Selecting crystals of space group P3m1 by their shear modulus

Among 12 crystals of space group P3m1, we searched for one with a shear modulus of 48.83 GPa to within 3.00 GPa. Each candidate was calculated in turn with SevenNet-0 as implemented in SevenNet.

For each candidate, the volume per atom has been calculated previously. The values are collected below.

\begin{tabular}{lr}
\hline
candidate & volume per atom (Å³) \\
\hline
ZnBeS2 & 17.4 \\
MgCdSeS & 26.5 \\
AlGaSbP & 24.6 \\
ZnCd2HgSe4 & 28.6 \\
NbSi5C6 & 11.1 \\
Co3Pd4Sn4 & 16.7 \\
LaLuY2O6 & 14.2 \\
LiGa2AgO4 & 12.7 \\
AlCuIr & 13.5 \\
NbMo2CN2 & 10.7 \\
ZrSi3C4 & 11.8 \\
GaIn2As2P & 26.6 \\
\hline
\end{tabular}

Earlier results for crystals of space group P3m1 show that those with a larger volume per atom mostly have a lower shear modulus. This trend guides the choice of candidates. For the first candidate, AlGaSbP, the shear modulus came out as 21.48 GPa. Since the value was below the target, we chose a crystal with a smaller volume per atom. The choice was Co3Pd4Sn4, at 16.7 Å³, which gave 19.09 GPa. With Co3Pd4Sn4, the result moved away from the target. This shows that the volume per atom is not the whole story. With the result below the target, we turned to NbMo2CN2, whose volume per atom of 10.7 Å³ is smaller. It yielded 106.30 GPa. Drawing a straight line through the last two results gives a volume per atom of about 14.7 Å³ for the target. We chose LaLuY2O6, at 14.2 Å³, and obtained 27.28 GPa. The last two results define a straight line that reaches the target at a volume per atom of about 13.2 Å³. The nearest remaining candidate, AlCuIr with 13.5 Å³, gave 47.63 GPa. After five runs, AlCuIr gave 47.63 GPa, which meets the target of 48.83 GPa.